## Finding the pressure that gives ScAlP2 (P3m1) a desired density

We want to find the pressure at which ScAlP2 (P3m1) has a density of 2.43 g/cm³, to within 0.01 g/cm³, using PET-OMat-S calculations in UPET. Calculations are available only at the following settings: 0, 1, 2 and 4 GPa.

The first run, at 0 GPa, gives 2.36 g/cm³. With the result too low, we can rely on a simple physical fact: pressure raises the density. The setting that this suggests next is 1 GPa, and it gives 2.40 g/cm³. The last two runs, joined by a straight line, suggest about 1.8 GPa. We therefore try 2 GPa, the nearest available setting, which gives 2.43 g/cm³. Since this agrees with 2.43 g/cm³ within the tolerance, the search is complete after three runs.

To summarise the procedure, the runs are set out below in the order in which they were carried out.

| pressure (GPa) | density (g/cm³) |
|---|---|
| 0 | 2.36 |
| 1 | 2.40 |
| 2 | 2.43 |